Among 11 films that contain aluminium, the target is a minimum direct gap of 0.92 eV to within 0.09 eV. Calculations use r2SCAN in the unnamed code and treat one candidate at a time.

The candidates and their mean nearest-neighbour distances, as obtained in earlier calculations, are as follows.

\begin{tabular}{lrrr}
\hline
candidate & crystal structure & film & mean nearest-neighbour distance (Å) \\
\hline
Al4GaAs5(010) & Cm & 4.0 Å & 2.384 \\
AlGa2N3(100) & Imm2 & 6.3 Å & 1.848 \\
AlBiO3(11-20) & R3c & 5.4 Å & 1.871 \\
YAlInN3(11-20) & P3m1 & 4.8 Å & 2.069 \\
Al2GaIn2P5(11-20) & R3m & 6.0 Å & 2.375 \\
Al3InSb3As(11-20) & R3m & 13.0 Å & 2.585 \\
AlGa3P2N2(010) & Cm & 5.3 Å & 1.992 \\
Al2In2S5O(100) & C2 & 4.5 Å & 2.256 \\
AlBN2(010) & Pmc2\_1 & 10.1 Å & 1.656 \\
AlGa3PN3(010) & Cm & 8.3 Å & 1.942 \\
Al3SbAs2(11-20) & P3m1 & 6.2 Å & 2.476 \\
\hline
\end{tabular}

Earlier results show a trend for films that contain aluminium. Those whose mean nearest-neighbour distance is larger mostly have a smaller minimum direct gap, and this guides the selection.

1. The first candidate is AlGa2N3(100), with a minimum direct gap of 2.45 eV.
2. To bring the value down, Al2GaIn2P5(11-20) is chosen for its larger mean nearest-neighbour distance of 2.375 Å. It yields 0.93 eV.

With this result the crystal in question is found, after two runs.